The question here is which of 8 crystals that contain silver has a Debye temperature of 153.6 K, to within 4.0 K. We calculate the Debye temperature for one candidate at a time with optB88-vdW in SIESTA 5.4.2.

The volume per atom of each candidate is already known from earlier calculations and is listed below.

```
candidate   structure  volume per atom (Å³)
Cs2AgBiBr6      Fm-3m                  37.1
Li2AgI3        Cmc2_1                  34.3
ZnAgPt2          Pmmm                  15.8
LaAg        CsCl type                  27.3
Cs2InAgBr6      Fm-3m                  34.6
BaAgAs          P-6m2                  28.1
Mg2InAgSe4      I-42m                  27.9
MgAg        CsCl type                  18.3
```

Earlier results for crystals that contain silver show that those with a larger volume per atom mostly have a lower Debye temperature, which guides the choice. We start with MgAg, which gives 285.6 K. Since the value is too high, a crystal with a larger volume per atom comes next. That is Cs2InAgBr6, at 34.6 Å³, and it yields 152.8 K. That makes this the crystal we were after, and the search is complete.